Minimum direct gap across crystals that contain arsenic: locating a wanted value

The task is to find which of 11 crystals that contain arsenic has a minimum direct gap of 1.75 eV, within 0.06 eV. The minimum direct gap is calculated for one candidate at a time with r2SCAN in VASP. We did not relax the structures with the same method: that step was done with LDA. To guide the choice, here is the mean atomic mass of every candidate, known before the search.

| candidate | structure | mean atomic mass (u) |
|---|---|---|
| Ga3AlAs4 | Cm | 67 |
| In3AsP2 | P3m1 | 80 |
| Ga5AsP4 | R3m | 55 |
| GaIn2As3 | Imm2 | 87 |
| Ga3AsP2 | P3m1 | 58 |
| MgSiAs2 | Pna2_1 | 51 |
| GaAl3As4 | Cm | 56 |
| Al7GaAs8 | Pm | 54 |
| Al6Sb2As3P | Pmm2 | 55 |
| Ga4Sb2AsP | Ama2 | 79 |
| NiAs2 | C2/c | 70 |

For crystals that contain arsenic, earlier results suggest that the minimum direct gap is mostly smaller when the mean atomic mass is higher. The choice of candidates follows this trend.

Our first calculation, for Ga4Sb2AsP, gives a minimum direct gap of 0.39 eV. Too low, so we choose a lower mean atomic mass. The next candidate is MgSiAs2 (51 u), which gives 1.98 eV. Too high, so we choose a higher mean atomic mass. The next candidate is GaAl3As4 (56 u), which gives 1.55 eV. Fitting a straight line to the last two results places the target at a mean atomic mass of about 54 u. Al7GaAs8, at 54 u, is the closest of those left, and its result is 1.76 eV. This is the crystal the search was looking for.